Among 13 crystals of space group I4/mmm, we look for one with a density of 6.427 g/cm³ within 0.300 g/cm³, calculating the density with PBE in VASP for one candidate at a time.

For all candidates, the mean atomic mass is known in advance, as the following table shows.

```json
[
  {"candidate": "YPt2Pb2", "mean atomic mass (u)": 178.69},
  {"candidate": "BaNi2As2", "mean atomic mass (u)": 80.91},
  {"candidate": "TaAs2", "mean atomic mass (u)": 110.26},
  {"candidate": "CrN", "mean atomic mass (u)": 33.00},
  {"candidate": "InCuSn", "mean atomic mass (u)": 99.03},
  {"candidate": "Ba2PbO4", "mean atomic mass (u)": 77.98},
  {"candidate": "Ni3Os", "mean atomic mass (u)": 91.58},
  {"candidate": "CaMn2Ga2", "mean atomic mass (u)": 57.88},
  {"candidate": "BaTiSb2", "mean atomic mass (u)": 107.18},
  {"candidate": "Co2NiAg", "mean atomic mass (u)": 71.11},
  {"candidate": "CrSi2", "mean atomic mass (u)": 36.06},
  {"candidate": "NaAgO", "mean atomic mass (u)": 48.95},
  {"candidate": "Fe3C2", "mean atomic mass (u)": 38.31}
]
```

Earlier results for crystals of space group I4/mmm show that those with a higher mean atomic mass mostly have a higher density. This guides the choice of candidates.

We begin with Ba2PbO4, which gives 7.001 g/cm³. Since the result is too high, the next candidate has a lower mean atomic mass. We choose Co2NiAg (71.11 u) and obtain 9.355 g/cm³. Contrary to the rule of thumb, Co2NiAg takes the result further from the target, which shows that the mean atomic mass is not all that counts. To bring the result down, we take a crystal with a lower mean atomic mass, namely CrN at 33.00 u. Its result is 6.191 g/cm³. This crystal meets the target of 6.427 g/cm³, and the search stops.